Searching films that contain arsenic for a chosen electron affinity

To find a crystal with an electron affinity of 3.690 eV, within 0.050 eV, among 11 films that contain arsenic, we calculate the electron affinity of the candidates one by one, with SCAN in GPAW. Before these calculations, the structures had been relaxed with a different method, PBEsol. The following table lists the band gap for each candidate, taken from earlier calculations.

```
candidate,crystal structure,film,band gap (eV)
GaAs(110),zinc blende,8.0 Å,1.2
GaIn2As3(100),I-4m2,8.4 Å,1.1
AlGa2As2P(11-20),P3m1,7.9 Å,1.3
Al2InAs3(100),I-4m2,6.2 Å,0.4
GaBAs2(11-20),R3m,7.4 Å,0.8
Al2GaAs2P(11-20),P3m1,4.0 Å,2.2
Al3Ga2As3P2(010),Cm,4.0 Å,2.1
Al3As2P(010),Cc,11.9 Å,1.3
AlGaInAs3(100),Imm2,8.2 Å,1.2
Al2GaAsP2(11-20),P3m1,5.9 Å,0.6
GaTlAsP(11-20),R3m,6.2 Å,0.5
```

In earlier results for films that contain arsenic, the band gap and the electron affinity mostly move in opposite directions: a larger band gap tends to come with a smaller electron affinity. This informs which candidate we take.

We start with Al2GaAsP2(11-20), which gives 5.107 eV. Since the value is too high, we pick a candidate with a larger band gap. That is Al2GaAs2P(11-20), at 2.2 eV, which yields 3.715 eV. That matches the target of 3.690 eV, so this crystal is the one sought.